A target Fermi velocity among crystals with the Heusler structure

Among 12 crystals with the Heusler structure, one with a Fermi velocity within 0.200 ×10⁵ m/s of 2.372 ×10⁵ m/s is sought. Calculations with LDA in CP2K are run for one candidate at a time. Each candidate's mean nearest-neighbour distance comes from earlier calculations and is shown in the following table.

| candidate | mean nearest-neighbour distance (Å) |
|---|---|
| TiNi2Sn | 2.585 |
| Ti2MnCr | 2.538 |
| Ni2AgSn | 2.614 |
| VAlCo2 | 2.434 |
| NiAg2Sn | 2.744 |
| InNi2Ag | 2.611 |
| Ni2AgGe | 2.525 |
| Ni2AgSi | 2.491 |
| TiCo2Sn | 2.575 |
| ZrInCu2 | 2.725 |
| TiAlCu2 | 2.554 |
| MnNi2Sb | 2.565 |

Earlier results for crystals with the Heusler structure show that those with a larger mean nearest-neighbour distance mostly have a higher Fermi velocity. This guides the choice of candidates.

Starting with TiAlCu2, the calculation gives 5.023 ×10⁵ m/s.

The result exceeds the target. Moving to a smaller mean nearest-neighbour distance, the next candidate is VAlCo2 (2.434 Å), which gives 2.281 ×10⁵ m/s.

VAlCo2 meets the target with 2.281 ×10⁵ m/s, close enough to 2.372 ×10⁵ m/s, after two runs.